**A crystal with the wanted formation energy among crystals of space group I4/mmm that contain sulfur**

Which of these 10 crystals of space group I4/mmm that contain sulfur has a formation energy of −0.61 eV/atom, within 0.02 eV/atom? The formation energy is calculated with vdW-DF-C09 in SIESTA, one candidate at a time. Here is the volume per atom for each candidate, taken from earlier calculations.

```json
[
  {"candidate": "CaGe4S5", "volume per atom (Å³)": 20.47},
  {"candidate": "HgGe4S5", "volume per atom (Å³)": 19.87},
  {"candidate": "Ge4PbS5", "volume per atom (Å³)": 21.41},
  {"candidate": "W2S5O", "volume per atom (Å³)": 22.85},
  {"candidate": "Mg5Te4S", "volume per atom (Å³)": 24.73},
  {"candidate": "Cd5Te4S", "volume per atom (Å³)": 26.08},
  {"candidate": "Sn5Te4S", "volume per atom (Å³)": 30.60},
  {"candidate": "Pb5Te4S", "volume per atom (Å³)": 32.46},
  {"candidate": "CdGe4S5", "volume per atom (Å³)": 19.79},
  {"candidate": "ZnGe4S5", "volume per atom (Å³)": 19.12}
]
```

In earlier results for crystals of space group I4/mmm that contain sulfur, the ones with a larger volume per atom have mostly had a higher formation energy too. We use this to pick the next candidate.

We start with W2S5O, which gives −0.49 eV/atom.

That is too high, so next comes a crystal with a smaller volume per atom: HgGe4S5, at 19.87 Å³. It gives −0.55 eV/atom.

Too high. We move to a smaller volume per atom and try ZnGe4S5 (19.12 Å³), which gives −0.59 eV/atom.

So this is the crystal we were looking for.